This section concerns the biaxial strain in the (001) plane needed for the in-plane stress of TiAl3 (I4/mmm) to reach -4.551 GPa, within a tolerance of 0.800 GPa. I ran PBEsol calculations in GPAW at successive settings. Calculations can be carried out only at the following settings: -3, -1.5, +1.5 and +3 %.

My first run used +3 % and gave a value of 7.081 GPa.

The value obtained so far was too high. Since more stretching needs more tensile stress, I chose -1.5 % as the next setting, which gave -4.378 GPa.

This lies within the tolerance around the target of -4.551 GPa, so I ended the search after two runs.